The formation energy of Zn2CdO3 (Cm) should come to -1.4648 eV/atom, within 0.0400 eV/atom. The question is which share of Zn replaced by Mg achieves this. Runs with PBE in VASP are used to find out. The search is limited to 0, 25, 50, 75 and 100 %. Runs cannot be made at any other setting.

First run: at 0 %, the value is -1.2713 eV/atom. Run one sat at the edge of the available settings. It came out too high. The remaining candidates all lie on one side. Next is 50 %. Its value is -1.6836 eV/atom.

A linear estimate from the last two runs points to about 23 %. The closest setting that can be used is 25 %. The result there is -1.4771 eV/atom. This is within the tolerance. The search ends.